Using VASP with PBE, we search for the share of In replaced by Al at which the mean nearest-neighbour distance of InAs (zinc blende) equals 2.539 Å within 0.010 Å. The set of available settings is limited to 0, 25, 50, 75 and 100 %.

Starting at 75 %, we obtain 2.512 Å. This lies below the target, and one point alone does not tell us which way to move. At 50 % we obtain 2.541 Å. This result is close enough to the target, so no further runs are needed.